# Finding the biaxial strain in the (010) plane that gives AlGa2As2P (Imm2) the wanted density

The task is to find out at which biaxial strain in the (010) plane the density of AlGa2As2P (Imm2) equals 4.26 g/cm³, within 0.01 g/cm³, using calculations with GFN1-xTB in tblite. Only the settings -3, -2, -1 and 0 % can be used for the runs, so we have to pick from this list.

Our first run is at 0 %. It gives 4.22 g/cm³. The value so far is too low. Since stretching a crystal usually lowers its density, the next run uses -1 %, and it gives 4.28 g/cm³. Between -1 % and 0 % there are no other settings to try, and the target of 4.26 g/cm³ falls between their results. Neither result is within the tolerance, though. The best we have is -1 %, at 4.28 g/cm³. A straight-line estimate puts the target at about -0.7 %.